Target: an elastic constant C11 of 184.6 GPa (within 10.0 GPa) among 10 crystals that contain nitrogen. Candidates are calculated one at a time with PET-OMat-S using UPET 0.3.1. The table lists the formation energy of every candidate, taken from earlier calculations.

| candidate | formation energy (eV/atom) |
|---|---|
| BaLi4N2 (I4_1/amd) | -0.442 |
| TiTa2WC2N2 (P3m1) | -0.589 |
| Hf2CrCN2 (P3m1) | -1.145 |
| Ti4BS2N (P-3m1) | -1.345 |
| In5Sb3N2 (R3m) | 0.272 |
| Al2Ga3InN6 (P31m) | -0.734 |
| Y2InN3 (I4/mmm) | -1.097 |
| MgGeN2 (P-6m2) | -0.177 |
| TaNbCN (R-3m) | -0.814 |
| Mg2Mn2N (P4/mmm) | -0.004 |

Among crystals that contain nitrogen, a higher formation energy has mostly gone with a lower elastic constant C11 in earlier results. The choice of the next candidate relies on this, within crystals that contain nitrogen only.

1. Starting with Al2Ga3InN6, the calculated elastic constant C11 is 316.3 GPa.
2. This is too high, so a crystal with a higher formation energy is next: MgGeN2, with -0.177 eV/atom. It gives 184.7 GPa.

The search stops here, since this crystal meets the target. Total: two runs.